Selecting a crystal from crystals of space group R-3m by its band gap

The task is to identify, among 16 crystals of space group R-3m, a crystal whose band gap equals 3.3 eV within 0.1 eV. Calculations are performed with r2SCAN+D3(BJ) in VASP 6.6.1 for one candidate at a time. All calculations start from crystal structures that had been relaxed beforehand with PBEsol.

Already available for every candidate is the mean atomic mass, listed in the following table.

\begin{tabular}{lr}
\hline
candidate & mean atomic mass (u) \\
\hline
Sb & 121.8 \\
K4BeP2 & 32.5 \\
MgZnO2 & 30.4 \\
NaSn2As2 & 82.1 \\
InAgO2 & 63.7 \\
AlIn & 70.9 \\
Cs2NaGaCl6 & 57.1 \\
CsCd4As3 & 100.9 \\
Sr2N & 63.1 \\
AlInO2 & 43.4 \\
Cs2LiGaCl6 & 55.5 \\
Ba2N & 96.2 \\
Mg6ZnS7 & 31.1 \\
NaBiS2 & 74.0 \\
LaCuO2 & 58.6 \\
K4ZnP2 & 40.5 \\
\hline
\end{tabular}

In earlier results for crystals of space group R-3m, those with a higher mean atomic mass have mostly shown a smaller band gap, and the selection of candidates relies on this.

The calculation for NaBiS2, the first candidate, yields 1.9 eV.

Because the last result is too low, we move to AlInO2, whose mean atomic mass of 43.4 u is lower. The calculation yields 0.0 eV.

The result for AlInO2 moved away from the target, contrary to the rule of thumb, so the mean atomic mass is evidently not the only factor. The search continues nonetheless. Because the last result is too low, we move to MgZnO2, whose mean atomic mass of 30.4 u is lower. The calculation yields 3.3 eV.

That agrees with the target of 3.3 eV closely enough, so this is the crystal in question, and the search stops.